# Finding the pressure that gives GaAlN2 (P4/mmm) a set band gap

At which pressure does the band gap of GaAlN2 (P4/mmm) come to 1.510 eV, within 0.020 eV? We find out with LDA in Quantum ESPRESSO. We restrict the search to the settings we can compute, which are 0, 5, 10 and 20 GPa.

We start at 0 GPa. The result is 1.061 eV.

With the first run placed at the extreme end of the range and its result too low, the search could only move in one direction. 5 GPa was therefore tried next, giving 1.178 eV.

The last two runs give a linear estimate of about 19.2 GPa. We choose 20 GPa, the closest setting, and find 1.505 eV.

This lies within the tolerance of the target, so the search ends.